The question here is at which biaxial strain in the (0001) plane the volume per atom of Co7Ir3 (P3m1) reaches 11.960 Å³, within 0.010 Å³, and calculations with PBEsol in VASP 6.6.1 are used to answer it. The calculations, however, can be carried out only at the settings -0.5, 0, +0.5 and +1 %, and the answer must therefore be sought among these values.

Starting at -0.5 %, one obtains 11.714 Å³. It is known that stretching a crystal usually gives it more volume. With the current value too low, this fixes the side on which the search must continue, and the run with 0 % returned 11.795 Å³. Taking the last two results as lying on a straight line gives an estimate of about +1.02 % for the target. The closest setting available is +1 %, where the calculation gives 11.956 Å³. This meets the target: at +1 % the result is 11.956 Å³, after three runs in all.

All of these calculations are gathered in the table that follows, in the order in which they were performed.

```
strain (%)  volume per atom (Å³)
-0.5                      11.714
0                         11.795
1                         11.956
```